Goal for Cs2TlBiBr6 (Fm-3m): find the biaxial strain in the (001) plane at which its band gap reaches 1.400 eV, within 0.020 eV. We calculate this with PBE in CP2K 2026.2. The available settings are limited to -2.4, -1.6, -0.8 and 0 %, and the answer must be sought among these.

We started at 0 % and got 1.702 eV. Since the first run already used an extreme setting and its value was too high, the search can only move one way. -1.6 % is next and gives 1.505 eV. A straight line through the last two runs hits the target at about -2.45 %. The nearest available setting is -2.4 %, which gives 1.394 eV. That is within the tolerance, so the search stops here after three runs.